A target density among crystals of three elements

We're looking through 13 crystals of three elements for a density of 8.02 g/cm³, with a tolerance of 0.20 g/cm³. The density of each candidate is calculated with PET-MAD-S 1.6+D3(BJ) in UPET as we go. What we have to start with is the mean atomic mass of each one:

| candidate | mean atomic mass (u) |
|---|---|
| LaNbO4 (C2/c) | 49.30 |
| CsHF2 (I4/mcm) | 42.98 |
| FeC5O5 (C2/c) | 17.81 |
| YNiSb (half-Heusler) | 89.79 |
| Sn2SeS3 (Cm) | 68.76 |
| Cd3HgSe4 (Pm) | 106.71 |
| MgAl2C2 (P-3m1) | 20.46 |
| YScN2 (P-1) | 40.47 |
| La2BrCl5 (Pm) | 66.87 |
| Bi2TeSe (P3m1) | 156.13 |
| Cd5Te4Se (I-4) | 115.14 |
| Al2GaP3 (P3m1) | 36.10 |
| Ag2GeS3 (Cmc2_1) | 64.09 |

Here is what guides the choice: among crystals of three elements, a higher mean atomic mass mostly goes with a higher density, going by earlier results. First up is Ag2GeS3, at 4.88 g/cm³. This undershoots. The search turns to Bi2TeSe, whose mean atomic mass is higher at 156.13 u. The result is 8.04 g/cm³. Here we have it: this crystal is the one we wanted.